## Locating the biaxial strain in the (001) plane at which Fe2SbAs (Amm2) attains a given density

Using PET-OMat-S in UPET, we determined the biaxial strain in the (001) plane required for the density of Fe2SbAs (Amm2) to equal 8.00 g/cm³ within 0.01 g/cm³. Runs are available at 0, +1, +2 and +3 % and at no other settings.

At 0 %, the initial run gave a value of 8.09 g/cm³. The next setting, +1 %, was selected on physical grounds: the value so far was too high, and stretching a crystal usually lowers its density. This run gave 8.00 g/cm³. With 8.00 g/cm³ at +1 %, the target was met. In total, two runs were required.